**Locating a target surface energy for TaMo (Cmmm) by scanning the thickness of a film with (100) faces**

The target is a surface energy of 2.846 J/m² (within 0.006 J/m²) for TaMo (Cmmm). Calculations with SevenNet-0 in SevenNet locate the required thickness of a film with (100) faces. We considered exclusively the values 6.4, 8, 9.6 and 11.2 Å.

Initially, at 11.2 Å, the value is 2.779 J/m². Starting from the outermost setting produced a result that was too low. This leaves one side of the range, and 9.6 Å is tried next, giving 2.784 J/m². Moving further in the same direction, we run at 8 Å and obtain 2.842 J/m². Agreement with the target of 2.846 J/m² is within the tolerance, which concludes the search after three runs.